This section searches 9 crystals of space group Cmmm for a density of 4.27 g/cm³ within 0.20 g/cm³, calculating one candidate at a time with PBE in the unnamed code. The candidates are listed below with their mean atomic mass, which is known beforehand.

| candidate | mean atomic mass (u) |
|---|---|
| SrPd2B3 | 55 |
| ScAl3 | 31 |
| Mg8Si4H | 24 |
| GaIn3SbN | 92 |
| K4TeBr2 | 63 |
| AlIn2N3 | 50 |
| PtF2 | 78 |
| W3MoGe8 | 102 |
| Si2Ge | 43 |

Earlier results for crystals of space group Cmmm show that those with a higher mean atomic mass mostly have a higher density. This guides the choice of the next candidate. The search begins with PtF2. Its density is 6.69 g/cm³. Too high a result calls for a lower mean atomic mass. The candidate SrPd2B3, at 55 u, gives 7.31 g/cm³. The result for SrPd2B3 moved away from the target, contrary to the rule of thumb, so the mean atomic mass alone does not determine the outcome. The search continues. Being above the target, the result points to a crystal with a lower mean atomic mass. For Mg8Si4H, with 24 u, the calculation gives 1.99 g/cm³. Being below the target, the result points to a crystal with a higher mean atomic mass. For Si2Ge, with 43 u, the calculation gives 4.33 g/cm³. Since this crystal matches the target of 4.27 g/cm³, the search concludes with it.